The question is which pressure brings the minimum direct gap of MgGa2O4 (spinel) to 3.516 eV, within 0.010 eV. Calculations with PBEsol in VASP answer it. Runs are available only at 0, 1.5, 3 and 6 GPa.

The first run, at 0 GPa, gives 3.264 eV. The first run used the setting at one end of the range, and its value came out too low. That leaves only the settings on one side, so 1.5 GPa is tried next. It gives 3.329 eV. From a straight line through the two latest results, the target is expected near 5.8 GPa. At 6 GPa, the nearest setting available, the result is 3.517 eV. The target is 3.516 eV, and this result is within tolerance. The search ends after three runs.